Which of 10 crystals of space group P3m1 has a minimum optical phonon frequency of 24 cm⁻¹, within 5 cm⁻¹? The minimum optical phonon frequency is calculated with PBEsol in the unnamed plane-wave code, one candidate at a time. Previous calculations provide the following mean nearest-neighbour distance for the candidates.

```
candidate,mean nearest-neighbour distance (Å)
Zn6Te3Se2S,2.47
Ti2NbCN2,2.12
Hf2NbCN2,2.22
EuAl2GaAs,2.63
TaGaN2,1.98
NiCuRu2,2.52
AlGa3P4,2.36
AlBSb2,2.40
Zr2NbCN2,2.24
Cd3HgSe4,2.64
```

The search is guided by earlier results for crystals of space group P3m1, in which a larger mean nearest-neighbour distance mostly came with a lower minimum optical phonon frequency.

The search starts with TaGaN2, which gives 98 cm⁻¹.

This is too high, so the next candidate has a larger mean nearest-neighbour distance: AlGa3P4, with 2.36 Å. It gives 63 cm⁻¹.

Since the value is above the target, the search moves to a larger mean nearest-neighbour distance. NiCuRu2, at 2.52 Å, yields 104 cm⁻¹.

Contrary to the rule of thumb, NiCuRu2 lies further from the target. Factors other than the mean nearest-neighbour distance play a part. The search goes on. Since the value is above the target, the search moves to a larger mean nearest-neighbour distance. Cd3HgSe4, at 2.64 Å, yields 22 cm⁻¹.

This crystal is the one sought, and the search stops after four runs.